### A substitution energy to order: choosing from aluminium-doped crystals

Among 13 aluminium-doped crystals, I looked for a substitution energy of 5.20 eV to within 0.20 eV, calculating one candidate at a time with r2SCAN in the unnamed plane-wave code.

I started from earlier calculations, which provide the change in volume per atom of every candidate, as listed below.

| candidate | crystal structure | defect | change in volume (%) |
|---|---|---|---|
| InCd2AgS4 | I-42m | Al-doped, cell of 40 atoms | -1.46 |
| YB4 | P4/mbm | Al-doped, cell of 40 atoms | 4.18 |
| Si5Ge5SnC | Pm | Al-doped, cell of 24 atoms | 0.25 |
| WSiC2 | P3m1 | Al-doped, cell of 48 atoms | 0.66 |
| Ca5Si3 | I4/mcm | Al-doped, cell of 32 atoms | 1.29 |
| CdGeAs2 | I-42d | Al-doped, cell of 40 atoms | -0.09 |
| YScSi2O7 | C2 | Al-doped, cell of 33 atoms | 1.65 |
| LaHg | P4/mmm | Al-doped, +3% biaxial strain in the (001) plane, cell of 32 atoms | -0.15 |
| Zn2GaCuS4 | I-42m | Al-doped, cell of 32 atoms | 1.39 |
| MnGaGe | P4/nmm | Al-doped, cell of 24 atoms | -5.58 |
| MnNiHO3 | Cmc2_1 | Al-doped, cell of 24 atoms | -1.39 |
| CdSbS2Br | C2/m | Al-doped, cell of 30 atoms | 0.09 |
| ZrPdSn | half-Heusler | Al-doped, cell of 24 atoms | -0.70 |

Earlier results offer a useful hint for aluminium-doped crystals. Those with a larger change in volume per atom mostly also have a higher substitution energy, so I chose with that in mind.

1. I began with Al-doped InCd2AgS4 and got -1.32 eV.
2. Falling short of the target, I turned to a crystal with a larger change in volume per atom, Al-doped YScSi2O7 at 1.65 %. It gives 2.68 eV.
3. By a straight line through the last two points, the target should lie at a change in volume per atom near 3.61 %. I chose Al-doped YB4 (4.18 %) and got 5.20 eV.

So this is the crystal the search was meant to find.